Maximum zone-centre phonon frequency without LO shift of SnSe (single layer) as a function of biaxial strain in its plane

The question is which biaxial strain in its plane brings the maximum zone-centre phonon frequency without LO shift of SnSe (single layer) to 203 cm⁻¹, with a tolerance of 1 cm⁻¹. It is answered with PBEsol calculations in VASP. Results can be obtained for 0, +1.5, +3 and +6 %, and for no setting in between or beyond.

The search begins at 0 %, which gives 199 cm⁻¹.

Starting from an extreme setting gave a value that is too low. That leaves settings on one side only, and the next run, with +1.5 %, gives 203 cm⁻¹.

This is within the tolerance, and the search ends here.